Search over 12 crystals that contain gallium for a minimum direct gap of 1.463 eV, to within 0.080 eV. Calculations: LDA in SIESTA 5.4.2, one crystal at a time.

Earlier calculations already give the volume per atom of every candidate. Listed below.

\begin{tabular}{lr}
\hline
candidate & volume per atom (Å³) \\
\hline
Sc2GaInSe6 (R3) & 23.2 \\
Al3Ga4As7 (P1) & 22.5 \\
GaBSbP (P3m1) & 18.8 \\
GaAgSeS (Cc) & 22.2 \\
GaInP2 (P3m1) & 22.5 \\
Al3GaSb3As (Cm) & 27.1 \\
Ga4InAsP4 (R3m) & 21.4 \\
Sc2GaInN4 (P2/m) & 10.9 \\
Ga2O3 (C2/m) & 10.3 \\
Ca3Ga2Cl2O5 (I4/mmm) & 13.4 \\
AlGaCu2S4 (I-4) & 18.0 \\
ScGaIn2N4 (R3m) & 11.3 \\
\hline
\end{tabular}

In earlier results for crystals that contain gallium, a smaller minimum direct gap was mostly found together with a larger volume per atom. This steers the choice.

1. For GaBSbP, taken first, the calculated minimum direct gap is 1.016 eV.
2. Going to a smaller volume per atom because the value is too low: Ca3Ga2Cl2O5, volume per atom 13.4 Å³, result 3.656 eV.
3. A straight line through the last two results puts the target at a volume per atom of about 17.9 Å³. Nearest of those left is AlGaCu2S4, at 18.0 Å³, and it gives 1.517 eV.

Match found: this is the crystal that was looked for. Search closed.